The goal is a substitution energy of 0.260 eV, with a tolerance of 0.040 eV. We go through 10 germanium-doped crystals one at a time and calculate the substitution energy with PET-OMAD-S in UPET 0.3.1.

The table below collects the change in volume per atom of the candidates from earlier calculations.

```
candidate    crystal structure                      defect  change in volume (%)
AlCuPt2                 P4/mmm  Ge-doped, cell of 32 atoms                  0.38
TiNb3Al2C2                P3m1  Ge-doped, cell of 32 atoms                 -0.35
BaRu2As2                I4/mmm  Ge-doped, cell of 25 atoms                 -0.38
GaN                zinc blende  Ge-doped, cell of 32 atoms                 -0.08
Mo5Si3                  I4/mcm  Ge-doped, cell of 48 atoms                  0.32
AlGa2N3                     R3  Ge-doped, cell of 48 atoms                 -0.12
Ga2In5As5P2                R3m  Ge-doped, cell of 42 atoms                  0.72
Ca2AlCd2As                 P-6  Ge-doped, cell of 36 atoms                 -0.18
InP                  rock salt  Ge-doped, cell of 32 atoms                  0.86
V3Si                     Pm-3n  Ge-doped, cell of 32 atoms                  0.47
```

For germanium-doped crystals, earlier results indicate that the change in volume per atom and the substitution energy mostly rise together. The search therefore picks candidates by their change in volume per atom.

First, we calculate Ge-doped Ga2In5As5P2 and obtain 1.265 eV.

This is too high, so the next candidate has a smaller change in volume per atom: Ge-doped AlGa2N3, at -0.12 %. It gives 0.726 eV.

To bring the result down toward the target, we choose a smaller change in volume per atom: Ge-doped TiNb3Al2C2 with -0.35 %, giving -0.344 eV.

The last two results suggest, by a linear estimate, a change in volume per atom of about -0.22 %, so the next candidate is Ge-doped Ca2AlCd2As (-0.18 %). Its result is 0.417 eV.

No untried candidate has change in volume per atom between -0.35 % and -0.18 %, which is where the results and the search rule place the wanted crystal. The search therefore ends here. The closest value comes from Ge-doped Ca2AlCd2As, with 0.417 eV.